### Finding the pressure at which TiS2 (rutile) reaches a target density

For TiS2 (rutile), we look for the pressure that gives a density of 3.257 g/cm³ within 0.010 g/cm³. Each run is a calculation with PET-MAD-S 1.6 in UPET. Runs are available at 0, 2, 4 and 6 GPa and at no other settings.

Starting at 0 GPa, the value comes out as 3.186 g/cm³.

The value obtained so far is too low. Since pressure raises the density, the next run uses 4 GPa, which gives 3.329 g/cm³.

A linear estimate from the last two runs places the target near 2.0 GPa. We therefore run at 2 GPa, the closest setting available, and obtain 3.259 g/cm³.

With this value the target of 3.257 g/cm³ is met within the tolerance, and the search is finished.